### Density of CrNi2Mo (P4/mmm) as a function of biaxial strain in the (001) plane

Calculations with PET-MAD-S 1.6 in UPET were used to determine the biaxial strain in the (001) plane at which the density of CrNi2Mo (P4/mmm) reaches 9.360 g/cm³, within 0.020 g/cm³. No settings other than -2.4, -1.2, 0, +1.2 and +2.4 % were considered in the calculations.

First, a run at +2.4 % is performed, giving 9.115 g/cm³.

The next run used +1.2 %, which gave 9.193 g/cm³. This setting was chosen on the side indicated by physics, since stretching a crystal usually lowers its density and the preceding value was too low.

The target is estimated at about −1.4 % by a straight line through the two latest runs. The nearest setting that can be used is −1.2 %, and it gives 9.427 g/cm³.

By a linear estimate from the last two runs, the target lies at about −0.5 %. The run is made at the nearest available setting, 0 %, and gives 9.303 g/cm³.

Although 9.360 g/cm³ is bracketed by the results for −1.2 % and 0 %, which are neighbouring settings, neither result is close enough to it. No finer setting is available. The best result is 9.303 g/cm³, for 0 %, and linear interpolation puts the target at about −0.6 %.